Target in-plane stress for MgScGe2 (Amm2) and the biaxial strain in the (001) plane that yields it

Search for MgScGe2 (Amm2): at what biaxial strain in the (001) plane is the in-plane stress equal to 2.8 GPa, within 0.3 GPa? Each run is a PBEsol calculation in GPAW. Runs are available only at -1.6, -0.8, +0.8 and +1.6 %.

Starting at -1.6 % gives -3.2 GPa. So far the value is too low. The search moves to +0.8 % because more stretching needs more tensile stress. Result: 1.4 GPa. A straight line through the last two runs reaches the target at about +1.53 %. The nearest setting available is +1.6 %. It gives 2.7 GPa. That is close enough to 2.8 GPa. Search done after three runs.